Finding a crystal with a chosen electron affinity among films with (110) faces

Among 9 films with (110) faces, we look for one whose electron affinity comes to 4.60 eV, allowing 0.10 eV either way. We calculate the electron affinity with WC in SIESTA, one crystal at a time. For each candidate, the mean nearest-neighbour distance is already known from earlier calculations. The table that follows lists them.

| candidate | crystal structure | film | mean nearest-neighbour distance (Å) |
|---|---|---|---|
| BaSrTe2(110) | – | 10 Å, Sr at the surface | 3.272 |
| ZnCu2GeSe2S2(110) | Pmn2_1 | 10.0 Å | 2.288 |
| K2IBr(110) | P4/mmm | 14.8 Å | 3.441 |
| LiAgF2(110) | Pmn2_1 | 8.5 Å | 1.939 |
| ZnF2(110) | rutile | 6.7 Å | 1.974 |
| Mg2Cd3O5(110) | – | 9 Å, Mg at the surface | 2.053 |
| CdO(110) | – | 9 Å, Cd at the surface | 2.149 |
| LiZnP(110) | half-Heusler | 6.1 Å | 2.434 |
| Sr2SnO4(110) | Cmce | 10.4 Å | 2.160 |

Earlier calculations on films with (110) faces show a trend that guides our choice: crystals of this kind with a larger mean nearest-neighbour distance mostly have a smaller electron affinity.

We start with ZnCu2GeSe2S2(110), whose electron affinity comes out as 4.07 eV. Too low, so next comes Mg2Cd3O5(110) with a smaller mean nearest-neighbour distance of 2.053 Å, giving 4.24 eV. Too low. So the next pick has a smaller mean nearest-neighbour distance. LiAgF2(110), with 1.939 Å, gives 4.62 eV. This matches the target of 4.60 eV, so this crystal is the one we were looking for. The search took three runs.